Among 10 crystals of space group Imm2, one is wanted with a minimum direct gap of 3.05 eV, give or take 0.06 eV. The minimum direct gap comes from PBE0@PBE calculations in GPAW 26.7.0, run for one candidate at a time. The crystal structures were relaxed with PBE before these calculations.

Each candidate's mean atomic mass is already available, as listed here.

```
candidate  mean atomic mass (u)
ZnCd2Se2S                  80.0
AlGa4P5                    46.1
Al2GaP3                    36.1
MgZnCdO3                   41.7
Al3Sb2As                   66.6
AlGa2As2P                  57.9
Al2Ga3As5                  63.8
SrHfAl2O6                  41.6
AlGa2P2N                   40.4
SiGe5                      65.2
```

In earlier results for crystals of space group Imm2, the ones with a higher mean atomic mass mostly had a smaller minimum direct gap. This serves as a guide for the search.

The first candidate is Al3Sb2As, and its minimum direct gap comes out as 2.37 eV.

To bring the value up, a crystal with a lower mean atomic mass is needed. AlGa2As2P, with a mean atomic mass of 57.9 u, gives 2.43 eV.

The value falls short, so the search turns to AlGa4P5, whose mean atomic mass is lower at 46.1 u. Its result is 3.07 eV.

That is close enough to 3.05 eV, which makes this the crystal the search was after.